**The share of Ti replaced by V at which TiO2 (Pbca) reaches the wanted lattice parameter c**

Our aim was to tune the share of Ti replaced by V until the lattice parameter c of TiO2 (Pbca) came within 0.004 Å of 5.451 Å. All runs were done in MACE 0.3.16 with MACE-MPA-0. Our choice was restricted to the settings we could actually run, which were 0, 37.5, 50 and 87.5 %.

At 0 %, the result is 5.498 Å. The value from the first run, at the extreme setting, was too high. With only one direction left to go, we moved on to 50 %. This run gave 5.448 Å.

We stopped here, since this result is within the tolerance. In total the search took two runs. An interpolation between the runs puts the exact value of 5.451 Å at about 47.0 %.